A crystal with a given shear modulus among crystals that contain aluminium

Goal: a shear modulus of 135 GPa ± 2 GPa among 8 crystals that contain aluminium. Candidates are calculated one by one (r2SCAN+D4, VASP).

Earlier calculations give the mean nearest-neighbour distance of each candidate:

| candidate | structure | mean nearest-neighbour distance (Å) |
|---|---|---|
| GaAlSb2 | P3m1 | 2.65 |
| AlGaIn2As2P2 | Pmm2 | 2.45 |
| AlN | zinc blende | 1.89 |
| Al2Au | antifluorite | 2.59 |
| AlGaIn2As4 | Pmm2 | 2.51 |
| AlP | zinc blende | 2.36 |
| GaAlAs2 | P3m1 | 2.44 |
| AlB2AsP2 | I-4m2 | 2.08 |

Among crystals that contain aluminium, a larger mean nearest-neighbour distance has mostly gone with a lower shear modulus in earlier results, and the choice follows this. The first candidate is AlGaIn2As4, with a shear modulus of 37 GPa. Too low. Next is AlN, whose mean nearest-neighbour distance is smaller (1.89 Å). Result: 135 GPa. The result meets 135 GPa within the tolerance, and this crystal is the one looked for.